### Crystals of two elements screened for mean nearest-neighbour distance

The target is a mean nearest-neighbour distance of 2.5862 Å, within 0.0400 Å. The candidates are 10 crystals of two elements. They are calculated one after the other with PBE in VASP. The mean atomic mass is known for every candidate. It is given below:

```
candidate          mean atomic mass (u)
In2Cu (I4/mmm)                     97.7
FeO (C2/m)                         35.9
RuB2 (Pmmn)                        40.9
NiPt (CsCl type)                  126.9
Al2O3 (R-3c)                       20.4
Ag3Ir (Pmm2)                      129.0
Zn2Cu3 (R-3m)                      64.3
BeCo (CsCl type)                   34.0
Si5C3 (P-43m)                      22.1
TlI (zinc blende)                 165.6
```

Earlier work on crystals of two elements links mean atomic mass to mean nearest-neighbour distance. A higher mean atomic mass mostly comes with a larger mean nearest-neighbour distance. The choice of candidates follows this.

RuB2 is calculated first and gives 1.9380 Å. Below target. We move to a higher mean atomic mass and calculate NiPt, at 126.9 u. This gives 2.5850 Å. Its result lies within the tolerance of the target value, 2.5862 Å. This crystal is the one sought.